**Searching films that contain indium for a given surface energy**

Among 9 films that contain indium, we seek a surface energy of 1.2 J/m², allowing a deviation of 0.1 J/m². Calculations with PBE in Quantum ESPRESSO proceed one candidate at a time. The starting point is the mean nearest-neighbour distance of each candidate, which earlier calculations supply as follows.

| candidate | crystal structure | film | mean nearest-neighbour distance (Å) |
|---|---|---|---|
| InAlN2(010) | Pmn2_1 | 17.7 Å | 1.9621 |
| InN(11-20) | wurtzite | 7.1 Å | 2.1171 |
| CsInI2(10-10) | P-3m1 | 13.4 Å | 3.4944 |
| Ba2InBi(110) | Amm2 | 5.4 Å | 3.3822 |
| In2BiSb(11-20) | R3m | 7.2 Å | 2.8976 |
| In4AuIr(11-20) | R-3m | 4.6 Å | 2.7335 |
| GaInAsP(010) | Pmc2_1 | 14.3 Å | 2.4770 |
| InAs(110) | zinc blende | 8.8 Å | 2.6585 |
| In2Au(111) | antifluorite | 7.7 Å | 2.8987 |

The choice of the next candidate follows a trend seen in earlier results for films that contain indium: a larger mean nearest-neighbour distance mostly comes with a lower surface energy.

The first candidate is In2BiSb(11-20), and its surface energy comes out as 0.3 J/m².

This result is too low, so we turn to a crystal with a smaller mean nearest-neighbour distance: GaInAsP(010), whose mean nearest-neighbour distance is 2.4770 Å. It gives 0.5 J/m².

We are below the target and move to InN(11-20), whose mean nearest-neighbour distance of 2.1171 Å is smaller. This gives 1.2 J/m².

This is the crystal the search looks for, and the search ends after three runs.